## Screening crystals of space group P-43m that contain sulfur for a target effective hole mass

Which of 11 crystals of space group P-43m that contain sulfur has an effective hole mass of 0.71 mₑ, to within 0.02 mₑ? To answer this, the effective hole mass is calculated candidate by candidate with PBEsol, using VASP.

The following table lists the minimum direct gap of each candidate, as known from earlier calculations.

| candidate | minimum direct gap (eV) |
|---|---|
| NbCu3S4 | 2.10 |
| Cd4TeS3 | 0.63 |
| NbAg3S4 | 1.99 |
| Cu4SO | 1.14 |
| Li3NbS4 | 3.07 |
| Tl4SnS4 | 1.28 |
| Cd4SeS3 | 0.84 |
| TaCu3S4 | 2.32 |
| TaAu3S4 | 1.04 |
| VCu3S4 | 1.41 |
| Mg3Ag2S4 | 1.09 |

Earlier results for crystals of space group P-43m that contain sulfur show that those with a larger minimum direct gap mostly also have a larger effective hole mass, and this guides the choice of the next candidate.

1. We begin with NbCu3S4, and the calculation gives 0.75 mₑ.
2. This is too high, so the next candidate should have a smaller minimum direct gap. We choose VCu3S4, whose minimum direct gap is 1.41 eV, and obtain 0.69 mₑ.

Since the value falls inside the tolerance, the search ends here with this crystal as the one sought.